Among 11 crystals that contain copper, a crystal with a density of 7.306 g/cm³ within 0.200 g/cm³ is sought. The density is obtained for one candidate after another from vdW-DF-cx calculations in SIESTA. The mean atomic masses of the candidates are known beforehand and are tabulated below.

```
candidate              mean atomic mass (u)
Sr2ZnCu2S2O2 (I4/mmm)                  51.5
NbCuSe2O7 (Cmcm)                       38.8
Cu3AsS3 (R3c)                          51.7
InCu2Ag (P3m1)                         87.4
TlCuF4 (R-3m)                          57.3
RbMnCuN2 (P-4m2)                       46.4
InCu2Sb (P-6m2)                        90.9
Cu3AuSn4 (Pmma)                       107.8
Cu2ZnSnS4 (I-4)                        54.9
LuTlCu2 (Heusler)                     126.6
Ga2Cu (P4/mmm)                         67.7
```

The selection relies on a trend seen in earlier results for crystals that contain copper: those with a higher mean atomic mass mostly have a higher density.

The first candidate is Sr2ZnCu2S2O2, whose density comes out as 5.493 g/cm³. To raise the result, the next crystal has a higher mean atomic mass: InCu2Ag, at 87.4 u. Its calculation gives 9.086 g/cm³. The linear estimate based on the last two results corresponds to a mean atomic mass of approximately 69.6 u. The next candidate is therefore Ga2Cu, with 67.7 u, which gives 7.277 g/cm³. This is the crystal that was sought, and the search ends.